## Exercise: adjusting the biaxial strain in the (0001) plane to set the volume per atom of W4Se3S5 (P3m1)

We look for the biaxial strain in the (0001) plane that brings the volume per atom of W4Se3S5 (P3m1) to 17.07 Å³, with a tolerance of 0.04 Å³, using GFN1-xTB calculations in tblite. Calculations can only be run at the following settings: -3, -2, -1 and 0 %.

The first calculation is made at 0 % and gives 17.69 Å³. The value so far is too high. Since stretching a crystal usually gives it more volume, the next setting should be -1 %, which gives 17.39 Å³. A straight line through the last two runs reaches the target at about -2.1 %. The nearest available setting is -2 %, which gives 17.10 Å³. This is within the tolerance, so the search stops here.